At which biaxial strain in the (001) plane does the volume per atom of ZrAl2O5 (Cmcm) reach 11.24 Å³, within 0.02 Å³? Calculations with PBEsol in the unnamed code answer this. The calculations can be done at 0, +1, +2 and +3 % only.

At 0 %, the first run yields 11.12 Å³. The value so far is too low. It is known that stretching a crystal usually gives it more volume. The next run therefore used +2 % and gave 11.35 Å³.

The last two runs suggest, on a straight line, about +1.0 %. So the next run is at +1 %, the nearest setting. It gives 11.23 Å³. The value falls within the tolerance. The search took three runs in all.

Each run is listed in the table below, in sequence.

| strain (%) | volume per atom (Å³) |
|---|---|
| 0 | 11.12 |
| 2 | 11.35 |
| 1 | 11.23 |